A screen of crystals of space group P4/mmm for a given transverse speed of sound

Which of 12 crystals of space group P4/mmm has a transverse speed of sound of 2.940 km/s, within 0.100 km/s? We calculate the transverse speed of sound for one candidate at a time, with MACE-MPA-0 in MACE 0.3.16. The mean nearest-neighbour distance of every candidate is known from earlier calculations. Here they are.

| candidate | mean nearest-neighbour distance (Å) |
|---|---|
| TiNi2W | 2.64 |
| TiCo2Ag | 2.61 |
| ZrHfCN | 2.30 |
| BaNb2PbO6 | 2.24 |
| PtRhW6 | 2.79 |
| ScAlN2 | 2.17 |
| MoTe3O12 | 1.91 |
| Eu2TeS | 3.12 |
| CsPbBrCl2 | 3.14 |
| KYHf2O6 | 2.20 |
| RbMg4As2P | 2.78 |
| TiTaCN | 2.18 |

We choose the next candidate with a rule from earlier results. For crystals of space group P4/mmm, the transverse speed of sound is mostly lower when the mean nearest-neighbour distance is larger. First we calculate ZrHfCN. Its transverse speed of sound is 4.323 km/s. This lies above the target. So we move to a larger mean nearest-neighbour distance. RbMg4As2P has 2.78 Å and gives 2.208 km/s. Linear estimate puts the mean nearest-neighbour distance at about 2.61 Å, so TiCo2Ag (2.61 Å) is next. It gives 2.969 km/s. With this crystal the search is complete.